The question here is which pressure gives PdTe2 (CdI2 type) a lattice parameter c of 5.1296 Å, to within 0.0080 Å. Calculations with r2SCAN, run in the unnamed code, are used to answer it. We can perform runs at 0, 1, 2 and 3 GPa, but at no other settings.

The first run, at 0 GPa, gives 5.2552 Å. The value so far is too high. Since pressure usually shortens the lattice parameters, the next run moves to 2 GPa, which gives 5.1346 Å. The result lies close enough to the target of 5.1296 Å, and the search stops after two runs.